**Tuning the mean nearest-neighbour distance of TaSiC2 (P6_3mc) by pressure**

This section determines the pressure at which the mean nearest-neighbour distance of TaSiC2 (P6_3mc) reaches 1.949 Å, within 0.002 Å, using r2SCAN calculations in the unnamed code. Runs can be carried out at 0, 3, 6, 9 and 12 GPa, and at no other setting.

A first calculation at 0 GPa yields 1.958 Å.

The value obtained so far is too high. Since pressure usually brings the atoms closer together, the next run uses 3 GPa, which gives 1.948 Å.

This satisfies the tolerance, which concludes the search.